The question here is at which share of In replaced by Al the mean nearest-neighbour distance of Ga3In5N8 (P-4) reaches 1.9154 Å, within 0.0070 Å. It is answered with PBE calculations in VASP 6.6.1. Calculations for this entry are available only at 0, 20, 60, 80 and 100 %.

The first run, at 60 %, gives 1.9604 Å. The value is too high so far, and with a single data point the direction is not yet known. The second run, at 20 %, comes out at 2.0132 Å. By a linear estimate from the last two runs, the target should lie near 94 %. Using the closest available setting, 100 %, gives 1.9155 Å. With this the result falls inside the tolerance, so no further runs are needed.